**Sifting through crystals of two elements in pursuit of a given quasiparticle mass enhancement**

Calculations with PBEsol+DMFT in w2dynamics 1.1.5 on the bands of Quantum ESPRESSO 7.5, made one candidate at a time, are used to find which of 8 crystals of two elements reaches a quasiparticle mass enhancement of 1.562, within 0.020. Each structure had first been relaxed with r2SCAN+rVV10, a separate method from that used for the calculations themselves. The DMFT results are for the paramagnetic state at 600 K.

Previous calculations supply the maximum lasting d-shell moment of all the candidates, gathered in the table below.

| candidate | max. lasting moment of a d shell (μB) |
|---|---|
| NiSe2 (Pa-3) | 0.225 |
| VS2 (P6_3/mmc) | 0.480 |
| VSe2 (P6_3/mmc) | 0.598 |
| MoSe2 (CdI2 type) | 0.126 |
| NiO2 (fluorite) | 0.589 |
| NiSe2 (P6_3/mmc) | 0.083 |
| VTe2 (P6_3mc) | 1.055 |
| VS2 (R-3m) | 0.388 |

Among crystals of two elements, a larger maximum lasting d-shell moment has usually gone hand in hand with a larger quasiparticle mass enhancement. That pattern steers the search.

Beginning with NiSe2 (Pa-3), we obtain a quasiparticle mass enhancement of 1.426. The last result is too low. Going to a larger maximum lasting d-shell moment means VS2 (R-3m), with 0.388 μB, and its result is 1.382. Here the rule of thumb fails: the value for VS2 (R-3m) moves away from the target, so the maximum lasting d-shell moment cannot be all that matters. The search carries on. Since the value is below the target, a crystal with a larger maximum lasting d-shell moment comes next. NiO2, whose maximum lasting d-shell moment is 0.589 μB, yields 1.558. With that result, the search has found its crystal, after three runs.